**Search over biaxial strain in the (001) plane for a target Fermi velocity in NaPd3 (I4/mmm)**

Task: find the biaxial strain in the (001) plane at which the Fermi velocity of NaPd3 (I4/mmm) reaches 1.99 ×10⁵ m/s, within 0.02 ×10⁵ m/s. Calculations use PBEsol in VASP 6.6.1. The search is confined to 0, +1, +2 and +3 %, since runs are possible at these settings only.

Starting at 0 %, the result is 2.15 ×10⁵ m/s. Setting +1 % was chosen next. The first run, at the end of the available range, had given a value above the target, which leaves only settings on one side. The run with +1 % gives 2.00 ×10⁵ m/s. That meets the target of 1.99 ×10⁵ m/s within the set tolerance, so no further runs are needed.